For Si5GeN8 (Pm), the biaxial strain in the (001) plane giving a volume per atom of 10.38 Å³, within 0.04 Å³, is located through PBEsol calculations in VASP 6.6.1. Permitted settings for the runs are -3, -1.5, 0, +1.5 and +3 %. Intermediate values are not available.

Run 1 is at 0 %: 10.77 Å³. The value is too high. Since stretching a crystal usually gives it more volume, the next run uses -3 %, which gives 10.36 Å³. The target is met within the tolerance, which ends the search.